Finding the strain along [100] under uniaxial stress that gives CuBiS2 (Pnma) a target minimum direct gap

At which strain along [100] under uniaxial stress does the minimum direct gap of CuBiS2 (Pnma) come to 0.488 eV, within 0.009 eV? Calculations with PBE in GPAW 26.7.0 answer the question. The data set contains runs at -3, -1.5, 0, +1.5 and +3 % only.

The first run, at 0 %, gives 0.590 eV.
Since the value is too high and one run gives no direction, the next run goes to -1.5 %. It returns 0.639 eV.
A linear estimate from the last two runs puts the target near +3.1 %. We run at +3 %, the closest setting available, and obtain 0.488 eV.
This lies within the tolerance, so the search stops.